Search of films with (10-10) faces for a wanted surface energy

A crystal with a surface energy of 2.793 J/m², within 0.090 J/m², was sought among 12 films with (10-10) faces. The surface energy was calculated for one candidate after another with MACE-MPA-0 in MACE.

From earlier calculations, the following values of mean nearest-neighbour distance are available for the candidates:

```
candidate,crystal structure,film,mean nearest-neighbour distance (Å)
HfNi2Sb(10-10),P6_3/mmc,10.8 Å,2.515
Sn3Te2Se(10-10),P-3m1,11.4 Å,2.966
Ta2VC3(10-10),P-3m1,8.1 Å,2.050
Hf2InC(10-10),P6_3/mmc,14.4 Å,2.454
Ti4Al2CN(10-10),P-3m1,7.9 Å,2.214
FePd(10-10),R-3m,3.9 Å,2.532
CoNiTe4(10-10),P-3m1,6.6 Å,2.515
AuSn(10-10),NiAs type,3.8 Å,2.823
LiCl(10-10),wurtzite,10.2 Å,2.335
In3Ni2(10-10),P-3m1,11.5 Å,2.617
Cu3Ge(10-10),P6_3/mmc,13.6 Å,2.576
Hf3Sb2S3(10-10),P-62m,18.8 Å,2.568
```

For films with (10-10) faces, a larger mean nearest-neighbour distance has been found in earlier results to go mostly with a lower surface energy. The choice was guided by this.

1. For Hf3Sb2S3(10-10), the first candidate, the surface energy came out as 1.185 J/m².
2. Too low a result was obtained, and the next candidate, Ta2VC3(10-10), was picked for its smaller mean nearest-neighbour distance of 2.050 Å. Its result is 2.738 J/m².

The tolerance is met, so this is the crystal that was being looked for.